Thickness of a film with (11-20) faces as a handle on the density of states near the Fermi level of ScBC (P6_3/mmc)

The question is at which thickness of a film with (11-20) faces the density of states near the Fermi level of ScBC (P6_3/mmc) reaches 0.376 states/eV per atom, within 0.003 states/eV per atom. I answered it with r2SCAN calculations in VASP. Only 4.4, 5.8, 7.3 and 8.7 Å are available as settings for the runs, so intermediate values can't be checked directly.

The first setting tried is 8.7 Å, which gives 0.315 states/eV per atom. Since the first run used an extreme setting and its value was too low, the search can only move one way from there. The next run, with 5.8 Å, gave 0.376 states/eV per atom. This one is inside the tolerance, which ends the search.